## Finding the strain along [1-100] under uniaxial stress at which AlBPN (P3m1) reaches a chosen band gap

For AlBPN (P3m1), the question is what strain along [1-100] under uniaxial stress gives a band gap of 2.22 eV, within 0.01 eV. Runs at different settings were calculated in VASP with mBJ. Before these calculations, the crystal structures were relaxed with PBEsol, which is another method. It should be kept in mind that runs are possible only at -1.5, -1, -0.5 and 0 %.

A first run is made at −1.5 %, and it gives 2.15 eV. Since the first result was too low and it came from the setting at the very end of the range, the search had to move in the only direction left. This led to −0.5 %, which gave 2.27 eV. A straight line through the last two runs reaches the target at about −0.92 %. The nearest setting available is −1 %, which gives 2.22 eV. Since this lies within the tolerance, no further runs are needed.

To make the steps easier to follow, every run described above is listed in the table below in the order it was made.

\begin{tabular}{lr}
\hline
strain (\%) & band gap (eV) \\
\hline
-1.5 & 2.15 \\
-0.5 & 2.27 \\
-1 & 2.22 \\
\hline
\end{tabular}